Using LDA in SIESTA 5.4.2, we calculate the electron affinity of 9 sheets that contain tellurium one by one until one reaches 4.03 eV within 0.02 eV. All calculations use structures relaxed with rev-vdW-DF2.

Known band gap of the candidates, from earlier calculations:

| candidate | form | band gap (eV) |
|---|---|---|
| WMoTe4 | 2 layers | 1.03 |
| WTe2 | single layer | 1.11 |
| GeSnSb4Te8 | single layer | 0.57 |
| WTeSe | single layer | 1.21 |
| SnSb2Te4 | single layer | 0.70 |
| GeBi2Te4 | 2 layers | 0.64 |
| W2Te3Se | 2 layers | 0.96 |
| GaBi2SbTe6 | 2 layers | 0.24 |
| MoTe2 | 3 layers | 0.84 |

The choice is guided by earlier results for sheets that contain tellurium: there, a larger band gap mostly means a smaller electron affinity.

The first calculation, for GaBi2SbTe6, gives 4.87 eV. Above target. The next candidate, WMoTe4, has a larger band gap of 1.03 eV and gives 4.04 eV. This crystal is therefore the one looked for. Search complete after two runs.